Target: a band gap of 2.439 eV within 0.007 eV for MgCdS2 (R-3m). Variable: pressure. Calculations: HSE06@PBE, GPAW 26.7.0. All structures were first relaxed with r2SCAN. Only the settings 0, 4, 8 and 12 GPa are available for calculation.

First result, at 0 GPa, is 2.376 eV.

Since the first run already sat at an end of the range and came out too low, every remaining candidate lies on one side of it. Next: 8 GPa. Result: 2.482 eV.

A straight line through the last two runs reaches the target at about 4.8 GPa. The nearest available setting is 4 GPa, which gives 2.436 eV.

This is close enough to the target, and the search ends here after three runs.